Screening crystals of space group Fm-3m for a target entropy at 298 K

Which of 15 crystals of space group Fm-3m has an entropy at 298 K of 31.73 J/(K·mol of atoms), within 1.00 J/(K·mol of atoms)? We calculate the entropy at 298 K one candidate at a time with PBEsol in VASP 6.6.1. Earlier calculations give the mean nearest-neighbour distance of each candidate:

\begin{tabular}{lr}
\hline
candidate & mean nearest-neighbour distance (Å) \\
\hline
Cr3Mo & 2.5145 \\
Sc6In2CN & 2.4113 \\
Cs2LiBiCl6 & 2.7984 \\
LiScAl6 & 2.8611 \\
Cs2AgSbCl6 & 2.8587 \\
VMo3 & 2.6740 \\
KW3 & 2.8236 \\
Sc6InSnB2 & 2.5008 \\
BaSr3 & 4.0986 \\
VW3 & 2.6916 \\
VCr3 & 2.4622 \\
Nb3Mo & 2.7945 \\
ZnPt6Sn & 2.7880 \\
V3Cr & 2.5258 \\
LaMg3 & 3.2153 \\
\hline
\end{tabular}

The choice is guided by earlier results for crystals of space group Fm-3m: those with a larger mean nearest-neighbour distance mostly have a higher entropy at 298 K. The calculation begins with Cs2LiBiCl6 and yields 46.41 J/(K·mol of atoms). The value is too high. Sc6In2CN, with a smaller mean nearest-neighbour distance (2.4113 Å), gives 25.73 J/(K·mol of atoms). From a straight line through the last two points, the target lies at a mean nearest-neighbour distance near 2.5236 Å. We calculate V3Cr (2.5258 Å) and obtain 26.61 J/(K·mol of atoms). The value is too low. VW3, with a larger mean nearest-neighbour distance (2.6916 Å), gives 29.73 J/(K·mol of atoms). Joining the last two results by a straight line gives a mean nearest-neighbour distance of about 2.7979 Å for the target. Nb3Mo, with 2.7945 Å, is nearest and gives 31.84 J/(K·mol of atoms). This crystal fulfils the requirement, and the search is complete after five runs.